### Selection of a crystal from ruthenium-doped crystals for a set substitution energy

The aim was to find which of 10 ruthenium-doped crystals had a substitution energy of 2.9 eV, within 0.3 eV. The substitution energy was calculated with r2SCAN in the unnamed code for one candidate at a time. Previously calculated values of the distance to the site's neighbours for the candidates were as follows.

```
candidate  crystal structure                      defect  mean distance to neighbours (Å)
GaN              zinc blende  Ru-doped, cell of 32 atoms                            2.015
Ta3N5                   Cmcm  Ru-doped, cell of 48 atoms                            2.064
ZnS                   P6_3mc  Ru-doped, cell of 32 atoms                            2.346
ZrV2             cubic Laves  Ru-doped, cell of 24 atoms                            2.545
KNbO3                   Amm2  Ru-doped, cell of 40 atoms                            1.978
YTaO4                   P2/c  Ru-doped, cell of 24 atoms                            1.978
LaNbO4                I4_1/a  Ru-doped, cell of 48 atoms                            1.832
FeNi3             Cu3Au type  Ru-doped, cell of 32 atoms                            2.515
Ta2O5                   Cmmm  Ru-doped, cell of 28 atoms                            1.945
Ir5Sn7                  I4mm  Ru-doped, cell of 36 atoms                            2.742
```

In earlier results for ruthenium-doped crystals, crystals whose distance to the site's neighbours was larger mostly had a lower substitution energy. Candidates were chosen with this in mind.

Ru-doped YTaO4 was calculated first, and its substitution energy was found to be 7.9 eV. Being too high, the result led to the choice of Ru-doped FeNi3, a crystal with a larger distance to the site's neighbours of 2.515 Å, which yielded 0.9 eV. A linear estimate based on the last two results gave a distance to the site's neighbours of about 2.362 Å. The candidate Ru-doped ZnS, with 2.346 Å, was closest and resulted in 3.4 eV. The search ended without a match. The results so far, together with the rule that guided the search, placed the distance to the site's neighbours of the wanted crystal between 2.346 Å and 2.515 Å, but none of the untried candidates had a distance to the site's neighbours in that range. The closest result was that of Ru-doped ZnS, at 3.4 eV.